We look for the biaxial strain in the (10-10) plane at which MgZn2O3 (P6_3mc) has a volume per atom of 12.67 Å³. A deviation of up to 0.02 Å³ is accepted. The calculations use CHGNet 0.3.0 in the chgnet package. Runs can be carried out at 0, +1, +2 and +3 % and at no other settings.

The search starts at 0 %. The result is 12.35 Å³. The last value was too low. It is known that stretching a crystal usually gives it more volume. We therefore try +2 %. With this setting the result is 12.57 Å³.

Drawing a straight line through the last two results gives about +2.9 % for the target. The nearest setting available is +3 %. It yields 12.68 Å³. This is within the tolerance of the target. The search stops here.